At which thickness of a film with (110) faces does the net spin moment per atom of AlFe (CsCl type) come to 0.760 μB, within 0.020 μB? I settle this with PBEsol calculations in VASP. I can run the calculations only at the following settings: 4, 6, 8 and 10.1 Å.

Run 1 is at 8 Å. It gives 0.671 μB. This is too low. With only one run, I cannot tell which way to go, so I try 4 Å next. It gives 1.004 μB. Between 4 Å and 8 Å the target is crossed, so I choose 6 Å next. The result is 0.770 μB. This is close enough to 0.760 μB, so no further run is needed.